## Picking one of the crystals that contain oxygen by its effective hole mass

Goal: find which of 11 crystals that contain oxygen has an effective hole mass of 1.58 mₑ, within 0.08 mₑ. We calculate the effective hole mass one candidate at a time with PBEsol+D3 in SIESTA. The band gaps of the candidates come from earlier calculations and are listed below.

| candidate | structure | band gap (eV) |
|---|---|---|
| Sr2Sb2S3O2 | C2/m | 0.85 |
| La2SO2 | P-3m1 | 2.97 |
| SiGe3O8 | Immm | 1.91 |
| ZnSnO3 | R32 | 0.98 |
| CaSi2O5 | C2/c | 5.03 |
| Ca6Si2SO | C2/m | 0.55 |
| MgSn3O4 | I4mm | 1.21 |
| MgZn3O4 | P3m1 | 1.32 |
| Mg2Zn3O5 | R3m | 1.47 |
| BaSrO4 | Cmmm | 2.43 |
| CaSiO3 | cubic perovskite | 3.84 |

Among crystals that contain oxygen, a larger band gap mostly goes with a larger effective hole mass, according to earlier results. The search uses this to pick candidates.

1. Starting candidate Ca6Si2SO. Result: 0.19 mₑ.
2. Since the value is too low, we try La2SO2, which has a larger band gap (2.97 eV). Result: 1.57 mₑ.

This is the crystal we want, and the search ends.